We used VASP with rev-vdW-DF2 to work out which biaxial strain in the (0001) plane gave VCrTe2Se2 (P-6m2) a mean nearest-neighbour distance of 2.5609 Å, allowing 0.0020 Å either way. Only the settings -3, -1.5, 0, +1.5 and +3 % are admissible for the calculations.

To begin with we ran at 0 %, and the result was 2.5702 Å.

At this point the value was too high. We knew that stretching a crystal usually moves its atoms apart, so we moved to −3 %, which gave 2.5549 Å.

Joining the last two results with a straight line pointed to about −1.8 % for the target. The run at −1.5 %, the nearest available setting, gave 2.5619 Å.

That landed within the tolerance, which ended the search.